Which of 9 crystals that contain bismuth had a Young's modulus of 20 GPa, to within 2 GPa, was determined by calculating one candidate at a time with PBE in VASP. The formation energy of each candidate was known from earlier calculations and is listed in the table below.

| candidate | structure | formation energy (eV/atom) |
|---|---|---|
| GaBi | P4/mmm | 0.0839 |
| CaMg2Bi2 | P-3m1 | -0.5369 |
| K2BiSbO6 | R3 | -1.4154 |
| K2Ca2BiAs | P4mm | -0.7682 |
| K2AgBi | Cmcm | -0.3437 |
| LiBeBi | P6_3/mmc | 0.0221 |
| Ba2BiSbO6 | Fm-3m | -2.0274 |
| Ba2InBi | Amm2 | -0.6731 |
| BaAgBi | P6_3/mmc | -0.6812 |

Among crystals that contain bismuth, a higher formation energy had mostly gone with a lower Young's modulus in earlier results, and the candidates were chosen accordingly.

Calculation began with BaAgBi, whose Young's modulus came out at 52 GPa.

Since the value was above the target, the search moved to a higher formation energy with K2AgBi, at -0.3437 eV/atom, which gave 21 GPa.

This crystal was the one sought, and no further candidates were examined.